Among 16 crystals of space group Cm, a crystal with a Debye temperature of 710.42 K within 20.00 K is sought. The Debye temperature is obtained for one candidate after another from PET-OMAD-S calculations in UPET 0.3.1.

The following table summarises the mean nearest-neighbour distance of the candidates, taken from earlier calculations.

| candidate | mean nearest-neighbour distance (Å) |
|---|---|
| Ga3InN4 | 1.969 |
| TiTa2Nb2C5 | 2.184 |
| Al3SbAs2 | 2.492 |
| Cd2Hg6SeS7 | 2.542 |
| B4P3N | 1.779 |
| HfWN2 | 2.187 |
| ScAl2B5As8 | 2.173 |
| InB2Bi2As | 2.279 |
| Mg6Bi3Sb | 2.919 |
| NaSiGeN3 | 1.853 |
| AlGaIn3As3P2 | 2.468 |
| ZnCdHgSe3 | 2.509 |
| Zn5CdTeSe3S2 | 2.408 |
| W3Si5Ge | 2.598 |
| Ga2InBi2As | 2.595 |
| HfSiC2 | 1.958 |

Earlier results for crystals of space group Cm show that those with a larger mean nearest-neighbour distance mostly have a lower Debye temperature. This guides the choice of the next candidate. For Al3SbAs2, the first candidate, the calculated Debye temperature is 328.26 K. To raise the result, the next crystal has a smaller mean nearest-neighbour distance: Ga3InN4, at 1.969 Å. Its calculation gives 511.82 K. Since the result falls short of the target, the next candidate should have a smaller mean nearest-neighbour distance. This is B4P3N (1.779 Å), which gives 1041.00 K. The linear estimate based on the last two results corresponds to a mean nearest-neighbour distance of approximately 1.898 Å. The next candidate is therefore NaSiGeN3, with 1.853 Å, which gives 710.06 K. This crystal matches the target of 710.42 K within the tolerance. The search ends after four runs.